This search goes through 14 crystals of space group I-4 that contain germanium to find one with a maximum zone-centre phonon frequency without LO shift of 411.41 cm⁻¹ within 20.00 cm⁻¹. Candidates are calculated one by one using MACE-MPA-0 in MACE.

For each candidate, the bulk modulus is known from previous calculations:

```
candidate   bulk modulus (GPa)
Hf2SiGeO8                  223
Si4GeC5                    206
Be2GeSnBi4                  43
Cu4SiGeO8                  111
Be2GeSnAs4                  65
Si9Ge                       84
Cd4SiGeO8                   85
SiGe5N8                    187
Mg4SiGeO8                   93
AgGeBO4                    109
Zn4SiGeO8                  123
ZrHfSiGeS8                  92
MgHgGe2As4                  52
ScNbGe2O8                  195
```

We can use a trend from earlier results here. For crystals of space group I-4 that contain germanium, those with a higher bulk modulus mostly also have a higher maximum zone-centre phonon frequency without LO shift. Our first candidate, Si4GeC5, gives a maximum zone-centre phonon frequency without LO shift of 814.32 cm⁻¹. That is too high, so we move to a crystal with a lower bulk modulus: Mg4SiGeO8, at 93 GPa. It gives 845.66 cm⁻¹. The result for Mg4SiGeO8 breaks the rule of thumb, a reminder that the bulk modulus is not the only factor. The search continues. Since the result is too high, the next candidate should have a lower bulk modulus. We take Be2GeSnBi4 (43 GPa) and get 415.75 cm⁻¹. This is the crystal we were looking for, so the search stops here.